Among 9 crystals of space group P4/mmm, we look for one with a maximum zone-centre phonon frequency without LO shift of 235 cm⁻¹ within 20 cm⁻¹, calculating candidates one at a time with r2SCAN in the unnamed code.

The mean atomic mass of each candidate is already known:

| candidate | mean atomic mass (u) |
|---|---|
| Sc2InCo | 65.92 |
| KLaHf2Se6 | 100.88 |
| TiVC2 | 30.71 |
| Ba3Hf2SnO9 | 68.78 |
| Al7Cd | 37.66 |
| KLaSn2O6 | 51.14 |
| CoRuMo2 | 87.98 |
| NbNi2Rh | 78.30 |
| GaCuTeSe | 84.96 |

Earlier results for crystals of space group P4/mmm show that those with a higher mean atomic mass mostly have a lower maximum zone-centre phonon frequency without LO shift, which guides the choice.

The search begins with Al7Cd, with a maximum zone-centre phonon frequency without LO shift of 318 cm⁻¹. The value exceeds the target, so Sc2InCo, with a higher mean atomic mass of 65.92 u, comes next and gives 264 cm⁻¹. A straight line through the last two results puts the target at a mean atomic mass of about 81.10 u. Of those left, NbNi2Rh (78.30 u) comes nearest and gives 246 cm⁻¹. This result is within tolerance of the target, so this is the crystal sought.